Using PBE+D3(BJ) in GPAW, I looked for the biaxial strain in the (100) plane at which the band gap of W2Mo2SeS7 (Cm) equals 0.627 eV to within 0.020 eV. I could only run the calculations at 0, +1, +2 and +3 %, so the answer has to come from those settings.

At +2 %, the result is 0.450 eV. Too low, but a single run does not show which way the value moves. A second run at +3 % gives 0.282 eV.

Drawing a straight line through the last two results, I expect the target near +0.9 %. I ran the closest available setting, +1 %, and got 0.633 eV. That result lies within the tolerance, so three runs were all it took.